We searched 8 crystals that contain selenium for an effective electron mass of 0.65 mₑ (within 0.02 mₑ). The effective electron mass of each candidate was computed in turn with PBE in SIESTA 5.4.2. The crystal structures had been relaxed with rev-vdW-DF2 before these calculations. The band gap of each candidate is known from earlier calculations and is listed below.

```
candidate	structure	band gap (eV)
Mo2Te3Se	Pmm2	0.7
WMoTe3Se	Pmm2	0.7
W3MoTe6Se2	Pmm2	0.7
Sn4SeS3	Pm	0.7
WMo3Te6Se2	Pmm2	0.7
CrAgP2Se6	C2	0.5
Ge2SeS	P2_1/m	0.9
W2Te3Se	Pmm2	0.7
```

Earlier work on crystals that contain selenium shows that their band gap and effective electron mass mostly move in opposite directions: a larger band gap tends to mean a smaller effective electron mass. This informs our choice.

Calculating Ge2SeS first, we find an effective electron mass of 0.25 mₑ.

Being below the target, this calls for a candidate with a smaller band gap. Mo2Te3Se, at 0.7 eV, gives 0.64 mₑ.

That result lies within the tolerance, which makes this crystal the one sought. The search took two runs in total.